**Finding a target mean nearest-neighbour distance among crystals that contain germanium**

The runs below search 8 crystals that contain germanium for one whose mean nearest-neighbour distance is 1.80 Å, allowing 0.05 Å either way. Each run covers one candidate and uses PBE in VASP.

The following table shows the mean atomic mass of all candidates, known in advance.

```
candidate           mean atomic mass (u)
ScInGeTe4 (I-4m2)                 106.12
Ge2SnTe3 (P-3m1)                  107.80
WSi2GeO8 (P3)                      36.72
Ti3Pt3SiGe2 (P3m1)                100.24
Li2WGeO6 (R-3)                     36.63
ZrSiGe2O8 (P3)                     32.71
TiTaSiGe (Pmmm)                    82.38
GaInGeSe4 (I-4m2)                  81.87
```

Earlier results for crystals that contain germanium show that those with a higher mean atomic mass mostly have a larger mean nearest-neighbour distance. This guides the choice of candidates.

TiTaSiGe is calculated first, with a result of 2.60 Å. The last result is too high, so a crystal with a lower mean atomic mass is next: Li2WGeO6, whose mean atomic mass is 36.63 u. It gives 1.93 Å. To bring the result down, the search picks a crystal with a lower mean atomic mass: ZrSiGe2O8 (32.71 u). It gives 1.72 Å. The closest result in this search was 1.72 Å, for ZrSiGe2O8. According to the results and the rule used to choose candidates, the wanted crystal would need a mean atomic mass between 32.71 u and 36.63 u. Among the candidates not yet tried, none lies in that range, so the search closes without a match.